I wanted to find the thickness of a film with (110) faces at which GaAs (zinc blende) had an electron affinity of 4.175 eV, to within 0.020 eV, and ran PBE calculations in Quantum ESPRESSO to find it. The set of settings open to calculation was 4.1, 8.2, 12.2 and 16.3 Å, and nothing else.

Starting at 12.2 Å, I got 4.030 eV. The result fell short of the target, and I did not yet know which way to go, so I ran 8.2 Å next to find out. It gave 3.871 eV. The last step had gone the wrong way, so the next run was at 16.3 Å, on the other side. It gave 4.162 eV. That matched the target of 4.175 eV within the tolerance, so I stopped.